Searching films that contain ruthenium for a target surface energy

This search goes through 8 films that contain ruthenium until one reaches a surface energy of 2.54 J/m² within 0.04 J/m². Calculations use LDA in GPAW 26.7.0, one candidate at a time.

Earlier calculations give the following values of mean nearest-neighbour distance for the candidates.

```
candidate      crystal structure    film  mean nearest-neighbour distance (Å)
Al2Ru(110)          antifluorite   6.1 Å                               2.4507
RuGe(001)                  P2_13   7.2 Å                               2.4423
RhRu2(001)                  C2/c   6.4 Å                               2.5560
Ga3Ru(100)              P4_2/mnm  12.8 Å                               2.4203
Al2CoRu(001)                P2_1   9.3 Å                               2.3992
ScRuGe(10-10)              P-62m   5.9 Å                               2.5205
TiRu(110)              CsCl type  10.7 Å                               2.5639
Ga2CoRu(110)              P4/mmm   4.1 Å                               2.4355
```

For films that contain ruthenium, earlier results link a larger mean nearest-neighbour distance to a higher surface energy in most cases. This trend guides which candidate is tried next.

1. Starting with RuGe(001), we obtain a surface energy of 2.04 J/m².
2. Since the value is too low, we choose RhRu2(001), whose mean nearest-neighbour distance is larger at 2.5560 Å. The result is 3.00 J/m².
3. From a linear estimate, the target lies at a mean nearest-neighbour distance of about 2.5015 Å. Among the candidates left, ScRuGe(10-10) is closest with 2.5205 Å, giving 2.35 J/m².

Status: no hit. The results collected so far and the search rule narrow the mean nearest-neighbour distance of the wanted crystal to between 2.5205 Å and 2.5560 Å. None of the candidates not yet run lies inside this window. The closest value was 2.35 J/m², for ScRuGe(10-10).